The aim is a maximum zone-centre phonon frequency without LO shift of 425.14 cm⁻¹ (within 20.00 cm⁻¹) among 9 crystals that contain indium. PET-OMAD-S+D3(BJ) calculations in UPET 0.3.1 treat one candidate at a time. Known values of mean atomic mass for all candidates are given in the following table.

| candidate | structure | mean atomic mass (u) |
|---|---|---|
| AlGaInP3 | Imm2 | 50.7 |
| Sc2AlInN4 | P4mm | 36.0 |
| GaIn2Sb2As | Imm2 | 103.0 |
| InB4As2N3 | Cm | 35.0 |
| AlGaInP3 | Cm | 50.7 |
| Ga4InSb5 | I-4m2 | 100.3 |
| AlInAsP | R3m | 61.9 |
| Sc2GaIn2N5 | R3m | 45.9 |
| GaIn2Sb3 | Imm2 | 110.8 |

The choice of candidates relies on a trend from earlier results for crystals that contain indium: a higher mean atomic mass mostly goes with a lower maximum zone-centre phonon frequency without LO shift.

We begin with GaIn2Sb2As, obtaining 230.86 cm⁻¹.

Next is Ga4InSb5, whose mean atomic mass of 100.3 u is lower. Its result is 224.49 cm⁻¹.

This departure for Ga4InSb5 shows that mean atomic mass does not fully determine the outcome. We continue with the remaining candidates. Since the value is too low, AlInAsP is tried next, having a lower mean atomic mass of 61.9 u. It yields 394.68 cm⁻¹.

A lower mean atomic mass is needed, and AlGaInP3 (Imm2) (50.7 u) is calculated next, returning 434.72 cm⁻¹.

Matching the target of 425.14 cm⁻¹, this crystal is the one sought, found after four runs.